## A screen of crystals that contain oxygen by density

Here the question is which of 12 crystals that contain oxygen gives a density of 10.3 g/cm³. A deviation of 0.3 g/cm³ is allowed. The density is calculated candidate by candidate, using revPBE+D4 in the unnamed plane-wave code.

The table lists the mean atomic mass of each candidate. These values are already known.

```
candidate         structure  mean atomic mass (u)
HfSiO4             I4_1/amd                    45
FeO               rock salt                    36
MgO               rock salt                    20
HfO2                 Pca2_1                    70
NiO               rock salt                    37
SnO2               fluorite                    50
CdO               rock salt                    64
CoO               rock salt                    37
BaTiO3                 P4mm                    47
BaZrO3     cubic perovskite                    55
LiO               CsCl type                    11
PbO2               fluorite                    80
```

Earlier results for crystals that contain oxygen show a trend. Those with a higher mean atomic mass mostly have a higher density. This guides the choice.

The first calculation is for HfSiO4. It gives a density of 6.9 g/cm³.

The result is below the target. A crystal with a higher mean atomic mass is needed. HfO2 has a mean atomic mass of 70 u, and it gives 10.4 g/cm³.

That is close enough to 10.3 g/cm³. So this crystal is the answer. It took two runs.